## Identifying a crystal with a set transverse speed of sound among crystals of space group R3m

One at a time, 11 crystals of space group R3m are calculated with MACE-MPA-0 in MACE 0.3.16 until one gives a transverse speed of sound of 3.06 km/s within 0.07 km/s. The table below lists the known mean atomic mass of every candidate.

```
candidate     mean atomic mass (u)
Hf2V2N3                         72
SiPb3                          162
WGeC2                           70
Mg3AlGaO6                       24
InAlSb2                         96
HfWCN                           97
GaB3Sb3P                        62
Mg2ZnCdTe4                      92
Ti5AlRuC3                       40
Co2Ni2IrSi10                    47
Mg2Zn3Se5                       64
```

Among crystals of space group R3m, a higher mean atomic mass has mostly gone with a lower transverse speed of sound in earlier results. The choice of candidates follows this trend. The calculation for SiPb3 comes first and returns 0.88 km/s. A lower mean atomic mass is needed, and WGeC2 (70 u) is calculated next, returning 2.70 km/s. From a straight line through the two latest points, the target lies near a mean atomic mass of 52 u. We calculate Co2Ni2IrSi10, at 47 u, and obtain 3.04 km/s. This identifies the crystal sought, which concludes the search.